Question: at which share of Nb replaced by Zr does the volume per atom of TaNbN (P31m) reach 13.682 Å³, within 0.050 Å³? Calculations with MACE-MPA-0 in MACE answer it. Runs are available only at 0, 33.3, 66.7 and 100 %.

At 33.3 %, the first run gives 14.013 Å³.

That is too high. One run does not show which way to go. A second run is made at 66.7 %. It gives 14.347 Å³.

By a straight line through the last two results, the target lies near 0 %. So the next run is at 0 %. It gives 13.672 Å³.

This meets the target of 13.682 Å³. No further runs.